Finding the share of Ga replaced by In that gives Al2Ga3N5 (Cm) a wanted volume per atom

At which share of Ga replaced by In does Al2Ga3N5 (Cm) have a volume per atom of 11.82 Å³, within 0.10 Å³? To find out, we run PET-OMat-S+D3(BJ) calculations in UPET at several settings. Calculations are available only at 0, 33.3, 66.7 and 100 %, so the answer has to be chosen from among these settings.

The search opens with a run at 66.7 %, which gives 12.53 Å³.
Since the result is too high and a single point gives no direction, a second run at 100 % is needed. It yields 13.37 Å³.
A straight line through the last two runs reaches the target at about 39 %. The nearest available setting is 33.3 %, which gives 11.79 Å³.
That is close enough to the target, and the search is complete after three runs.